At which biaxial strain in the (0001) plane does the band gap of GaN (wurtzite) come to 1.96 eV, within 0.02 eV? This was determined from LDA calculations in GPAW. Geometries were taken from a previous relaxation with PBEsol. The available settings are limited to -1.6, -0.8, 0, +0.8 and +1.6 %.

The initial run was done at -0.8 % and yields 2.13 eV. The value is above the target. Since a single run does not show which way to go, a second one was made at -1.6 %, giving 2.16 eV. The direction was wrong. At +0.8 %, on the other side, 2.01 eV is obtained. The linear estimate based on the last two points is about +1.60 %. Since +1.6 % is the nearest setting that can be used, it was run next and yields 1.89 eV. Between the adjacent settings +0.8 % and +1.6 %, the result passes through the target of 1.96 eV, but both values miss it by more than the tolerance. The best available setting is therefore +0.8 %, with 2.01 eV. A linear estimate puts the crossing at about +1.13 %.